## The biaxial strain in the (0001) plane at which Li2TaOsO6 (R3) reaches the wanted strain normal to the plane

For Li2TaOsO6 (R3), we want a strain normal to the plane of −2.0 % (within 0.2 %) and ask which biaxial strain in the (0001) plane gives it. Calculations with PET-OMat-S in UPET were used to find out. The calculations could be done at -2.4, -1.2, +1.2 and +2.4 % only.

The first run, at +1.2 %, gives −1.0 %.

Our current value is too high. From physics we expect that a crystal that is stretched in a plane usually gets thinner across it. Following that, we chose +2.4 %, and it gave −2.0 %.

This is close enough to −2.0 %, and we are done after two runs.